## Screening crystals that contain aluminium for a prescribed longitudinal speed of sound

A crystal with a longitudinal speed of sound of 5.718 km/s within 0.200 km/s is sought among 9 crystals that contain aluminium. The calculations, performed one candidate at a time, employ PET-MAD-S 1.6+D3(BJ) in UPET 0.3.1. Earlier calculations provide the mean nearest-neighbour distance for every candidate, as summarised in the following table.

```
candidate	structure	mean nearest-neighbour distance (Å)
AlGa3Bi2As2	Cm	2.525
AlGa2N3	P3m1	1.912
Sc3Al4InN8	R-3m	2.096
AlGa3In3As7	R3m	2.480
AlGa3In4Sb8	I-4m2	2.701
Al2Ga3InSb6	Cm	2.659
Al3Ga3Sb3As2P	P31m	2.466
AlGa3In3P7	R3m	2.388
Al6SbAs4P	C222	2.439
```

For crystals that contain aluminium, prior data suggest that the mean nearest-neighbour distance and the longitudinal speed of sound move in opposite directions: a larger mean nearest-neighbour distance mostly coincides with a lower longitudinal speed of sound. This relation is used to guide the search. Calculation of the longitudinal speed of sound of AlGa3Bi2As2, the first candidate, gives 3.965 km/s. With the result too low, Al6SbAs4P is selected for its smaller mean nearest-neighbour distance (2.439 Å). Its calculated value is 5.708 km/s. With this result, the desired crystal has been found after two runs in total.